# On the biaxial strain in the (0001) plane required for a given in-plane stress of Zn3Hg3SeS5 (P3m1)

Calculations with PBEsol, performed in ABINIT, are used to determine the biaxial strain in the (0001) plane at which Zn3Hg3SeS5 (P3m1) attains an in-plane stress of 1.838 GPa, to within 0.200 GPa. The set of settings at which calculations were possible is limited to -2, -1, +1 and +2 %.

The first calculation, at +1 %, gives 0.954 GPa. The search has so far produced a value that is too low. As more stretching needs more tensile stress, the next run is made at +2 %, which returns 1.913 GPa. Since this agrees with the target of 1.838 GPa to within the tolerance, the search concludes after two runs. The runs, when interpolated, suggest that the value would equal 1.838 GPa exactly at about +1.92 %.